At which strain along [001] under uniaxial stress does the uniaxial stress of AlAs (zinc blende) reach 1.5 GPa, within 0.2 GPa? This is determined by calculations with PBE in Quantum ESPRESSO 7.5. No settings other than -2.4, -1.2, +1.2 and +2.4 % were considered in the calculations.

The value obtained in the first run, at +1.2 %, is 0.9 GPa.

The next run used +2.4 %, which gave 1.8 GPa. This setting was chosen on the side indicated by physics, since more stretching needs more tensile stress and the preceding value was too low.

The closest result, 1.8 GPa, was obtained with +2.4 %, but it lies outside the tolerance, as does the result for the other neighbouring setting. Of the two settings, +1.2 % and +2.4 %, neither reaches 1.5 GPa, which lies between their results. Linear interpolation gives about +2.0 %.